Target: a maximum zone-centre phonon frequency without LO shift of 566.37 cm⁻¹, within 20.00 cm⁻¹, among 14 crystals that contain chlorine. Calculations run one candidate at a time, with r2SCAN in the unnamed code. Mean nearest-neighbour distance of each candidate, from earlier calculations:

| candidate | structure | mean nearest-neighbour distance (Å) |
|---|---|---|
| Tl2ICl | P4/mmm | 3.399 |
| Cu3TeS3Cl | R3m | 2.314 |
| Li6BrClO2 | P4/mmm | 2.102 |
| K4BrCl3 | R-3m | 3.173 |
| Ag5PS4Cl2 | Amm2 | 2.342 |
| CuAgCl2 | P3m1 | 2.353 |
| Mg4ClF7 | Pm | 2.034 |
| MgCl2 | rutile | 2.489 |
| Cd3Br2Cl2F2 | Fmmm | 2.378 |
| In2Ag2IBr2Cl | P4mm | 2.857 |
| KNa2Cl3 | Immm | 2.828 |
| Cs4TiGeCl12 | R-3m | 2.631 |
| K4PCl | R-3m | 3.201 |
| KIn2Cl3 | Immm | 3.144 |

Guide for the choice: in earlier results for crystals that contain chlorine, mean nearest-neighbour distance and maximum zone-centre phonon frequency without LO shift mostly move in opposite directions, a larger mean nearest-neighbour distance with a lower maximum zone-centre phonon frequency without LO shift.

Cs4TiGeCl12 is calculated first and gives 355.46 cm⁻¹.

That is below the target, so the next candidate should have a smaller mean nearest-neighbour distance: Li6BrClO2, whose mean nearest-neighbour distance is 2.102 Å. It gives 571.15 cm⁻¹.

That matches the target of 566.37 cm⁻¹ within the tolerance. Search done after two runs.